**Finding the biaxial strain in the (0001) plane that gives Li2BrCl (P3m1) a chosen minimum direct gap**

For Li2BrCl (P3m1), we look for the biaxial strain in the (0001) plane that gives a minimum direct gap of 5.53 eV, accepting a deviation of 0.01 eV. The runs are done with GPAW at the RPBE level. The crystal structures had been relaxed with PBEsol before these calculations. Keep in mind that calculations are possible at -1, 0, +1 and +2 % and at no other settings.

At 0 %, the first calculation gives 5.51 eV. Too low. To learn the direction, we make a second run at +2 %, which yields 5.56 eV. From a linear estimate through the two most recent runs, the target should lie at about +0.8 %. The next run is at +1 %, the nearest available setting, and gives 5.53 eV. The target is reached within the tolerance after three runs, and the search is complete.